Using HSE06@PBE in GPAW, I went through 15 crystals that contain silicon one at a time to find one with a band gap of 6.110 eV, allowing 0.300 eV. The geometries came from an earlier relaxation with PBEsol. Here is the mean atomic mass for each candidate, which was known beforehand.

| candidate | structure | mean atomic mass (u) |
|---|---|---|
| Al2SiO5 | Cmcm | 20 |
| CaZnSi2O6 | C2/c | 26 |
| HfSi2Ge3N8 | C2 | 40 |
| Mg3Al2Si3N8 | Pm | 20 |
| MgAg2SiTe4 | I-4 | 97 |
| SiGeO4 | Imm2 | 27 |
| HfSiO4 | C2/m | 45 |
| Si7Ge5 | Cm | 47 |
| HfSi2GeO8 | I-4m2 | 36 |
| Si2GeSnO8 | Cmm2 | 31 |
| Mg2ZnAl2Si3N8 | Pm | 23 |
| SiSnS4 | C2 | 46 |
| SiC2O6 | C222 | 16 |
| ZrSi4GeN8 | C2/m | 28 |
| Sr2Ca2SiGe | Pmn2_1 | 59 |

Earlier results for crystals that contain silicon showed that those with a higher mean atomic mass mostly had a smaller band gap, so I used that to guide the choice.

First I calculated HfSi2GeO8. Its band gap was 3.267 eV. The result was below the target, so the next candidate needed a lower mean atomic mass. I chose SiC2O6 (16 u), which gave 8.799 eV. The last two points, on a straight line, pointed to a mean atomic mass of about 26 u. Among the remaining crystals, CaZnSi2O6 with 26 u was closest. It gave 6.230 eV. The result was within the tolerance, so the search among the crystals ended here after three runs.